Calculations with PET-OMat-S in UPET 0.3.1 are used to locate the pressure at which the mean nearest-neighbour distance of Mn3Ge (P6_3/mmc) reaches 2.4582 Å to within 0.0020 Å. Runs are limited to 0, 4, 8, 12 and 16 GPa, and no intermediate settings are available.

A first calculation is made at 0 GPa and gives 2.4871 Å. Physically, pressure usually brings the atoms closer together. As the value so far is too high, the next run was made with 4 GPa, which yields 2.4719 Å. Drawing a straight line through the two most recent points gives about 7.6 GPa for the target. The closest setting we can use is 8 GPa, and it yields 2.4653 Å. A straight line through the last two runs reaches the target at about 12.3 GPa. The nearest available setting is 12 GPa, which gives 2.4583 Å. This agrees with the target of 2.4582 Å within the tolerance, and the search ends after four runs.